**Target band gap for Sr2GaSbO6 (Fm-3m): search over the biaxial strain in the (110) plane**

At which biaxial strain in the (110) plane does the band gap of Sr2GaSbO6 (Fm-3m) reach 0.84 eV, within 0.02 eV? We answer this with PBEsol calculations in VASP 6.6.1. Only the settings -1, 0, +1 and +2 % can be used.

At 0 %, the first run gives 1.02 eV. Too high. A second run at +1 % is needed to see the trend. It gives 0.85 eV. The result meets the target of 0.84 eV within the tolerance. The search ends after two runs.